**A target defect formation energy among point defects in crystals that contain niobium**

We search 9 point defects in crystals that contain niobium for a defect formation energy of 4.69 eV, within 0.20 eV. Candidates are calculated one by one with r2SCAN in VASP 6.6.1. The table below shows the outward shift of the neighbours of each candidate, as found in earlier calculations.

```json
[
  {"candidate": "TaNb3N4", "crystal structure": "P-6m2", "defect": "Ta-on-Nb antisite (site 2 of 2), cell of 32 atoms", "mean outward shift of neighbours (Å)": -0.014},
  {"candidate": "Ti2TaNbRu4", "crystal structure": "R-3m", "defect": "Ru-on-Ta antisite, cell of 32 atoms", "mean outward shift of neighbours (Å)": 0.118},
  {"candidate": "TaNb2AlW4", "crystal structure": "P4/mmm", "defect": "W-on-Al antisite, cell of 32 atoms", "mean outward shift of neighbours (Å)": -0.044},
  {"candidate": "Hf2NbC3", "crystal structure": "I4/mmm", "defect": "Nb-on-Hf antisite, cell of 30 atoms", "mean outward shift of neighbours (Å)": -0.021},
  {"candidate": "HfTaNb2N4", "crystal structure": "P3m1", "defect": "Nb vacancy (site 2 of 2), cell of 31 atoms", "mean outward shift of neighbours (Å)": 0.061},
  {"candidate": "NbVC", "crystal structure": "P3m1", "defect": "V vacancy, cell of 26 atoms", "mean outward shift of neighbours (Å)": 0.082},
  {"candidate": "TiTaNbAl9", "crystal structure": "Fmm2", "defect": "Al vacancy (next to 8 Al, 2 Ta and 2 Ti), cell of 35 atoms", "mean outward shift of neighbours (Å)": -0.043},
  {"candidate": "NbSi3C4", "crystal structure": "P3m1", "defect": "Si vacancy (site 1 of 3), cell of 31 atoms", "mean outward shift of neighbours (Å)": 0.247},
  {"candidate": "TiNbC2", "crystal structure": "R-3m", "defect": "Nb-on-Ti antisite, cell of 28 atoms", "mean outward shift of neighbours (Å)": 0.021}
]
```

In point defects in crystals that contain niobium, a larger outward shift of the neighbours tends to come with a higher defect formation energy. Earlier results show this, and it steers the next pick.

We start with the Nb vacancy in HfTaNb2N4, which gives 2.79 eV. Since the value is too low, the next candidate has a larger outward shift of the neighbours. That is the V vacancy in NbVC, with 0.082 Å. Its result is 4.56 eV. This crystal fits. No further candidate is needed.